# Picking one of the crystals of three elements by its shear modulus

Here we search 10 crystals of three elements for a shear modulus of 14 GPa. The tolerance is 3 GPa. We calculate one candidate after the other with PW91 in VASP. First, the mean nearest-neighbour distance of every candidate. Earlier calculations give these values:

| candidate | structure | mean nearest-neighbour distance (Å) |
|---|---|---|
| HfSiC2 | P-4m2 | 2.0056 |
| Na3AuO | Pm-3m | 2.4983 |
| GeSnO4 | Cmmm | 1.9571 |
| KCdCl3 | cubic perovskite | 2.8449 |
| RbCdCl3 | cubic perovskite | 2.8581 |
| HfPtGe | half-Heusler | 2.6776 |
| AlGa2Sb3 | I-4m2 | 2.6921 |
| SiSn2Pb | P-4m2 | 2.7500 |
| TiNiGe | half-Heusler | 2.4554 |
| ZrPtGe | half-Heusler | 2.6913 |

Earlier results for crystals of three elements link the two properties the opposite way: a larger mean nearest-neighbour distance mostly comes with a lower shear modulus. This holds for crystals of three elements, and we use it to guide the choice.

We start with GeSnO4. The result is 101 GPa.

Too high. The next candidate should have a larger mean nearest-neighbour distance. We choose RbCdCl3, whose mean nearest-neighbour distance is 2.8581 Å, and get 13 GPa.

This is the crystal we were looking for.